We ask at which biaxial strain in the (001) plane the volume per atom of Ga2InAs3 (I-4m2) reaches 24.0 Å³ within 0.1 Å³, and answer this with PBEsol calculations in VASP 6.6.1. We compute this quantity only at -1.6, -0.8, 0, +0.8 and +1.6 %.

Starting at 0 %, we obtain a value of 24.5 Å³. With the current value too high, we turn to -1.6 %, because stretching a crystal usually gives it more volume. This run yields 24.0 Å³. With this value inside the tolerance around the target of 24.0 Å³, the search concludes.